A target effective electron mass among crystals that contain magnesium

The task: find one of 11 crystals that contain magnesium whose effective electron mass is 0.363 mₑ, within 0.010 mₑ. We calculate candidates one by one with PBEsol in GPAW. For each candidate, earlier calculations provide the minimum direct gap. We list these values below.

```
candidate  structure  minimum direct gap (eV)
Mg4As2Te       P-6m2                    0.883
MgPbS2          R-3m                    1.264
Mg2Zn2OF6       Pmmn                    3.687
MgZn2Se3        P3m1                    1.457
Mg2SiO4         Imma                    4.673
Mg2ZrTiO6      Fm-3m                    1.182
MgZn2SeS2       P3m1                    1.729
MgAl2O4       spinel                    5.231
NaMgHBr2        Pmmm                    3.833
MgZnSnSe4        I-4                    1.195
MgSn2Br6       P-31m                    1.863
```

For crystals that contain magnesium, earlier results link the two properties: when the minimum direct gap is larger, the effective electron mass is mostly larger. We choose candidates with this in mind. We start with Mg4As2Te. The result is 0.116 mₑ. The value falls short. We choose NaMgHBr2, whose minimum direct gap of 3.833 eV is larger. The calculation yields 0.363 mₑ. This crystal fits the target of 0.363 mₑ. We end the search here.